### Searching crystals of space group R-3m for a target effective electron mass

The task is to find, among 13 crystals of space group R-3m, one with an effective electron mass of 0.63 mₑ, to within 0.02 mₑ. Each candidate is calculated separately with PBEsol in VASP.

Previous calculations provide the band gap of each candidate. They are listed in the table below.

\begin{tabular}{lr}
\hline
candidate & band gap (eV) \\
\hline
Mg3Zn4CdO8 & 0.936 \\
Ti3Cd2O8 & 1.735 \\
HfZnN2 & 1.538 \\
NaYSe2 & 1.713 \\
NaScSe2 & 1.147 \\
NaTlO2 & 0.641 \\
NaYbS2 & 2.182 \\
RbLaS2 & 2.510 \\
ScIn3Cd2O8 & 1.397 \\
NaLaSe2 & 2.048 \\
MgPbS2 & 0.714 \\
RbLaO2 & 3.350 \\
LiInSe2 & 0.783 \\
\hline
\end{tabular}

Within crystals of space group R-3m, the effective electron mass has mostly been larger where the band gap is larger, according to earlier results. This rule, limited to crystals of space group R-3m, steers the choice of candidates. The search starts with NaYSe2, which gives 0.48 mₑ. The result falls short, and the next choice is NaYbS2, whose band gap of 2.182 eV is larger. It yields 0.49 mₑ. The value is too low. A larger band gap should help, so RbLaS2 (2.510 eV) is next. Its result is 0.64 mₑ. The result for RbLaS2, 0.64 mₑ, meets the target. In total the search needed three runs.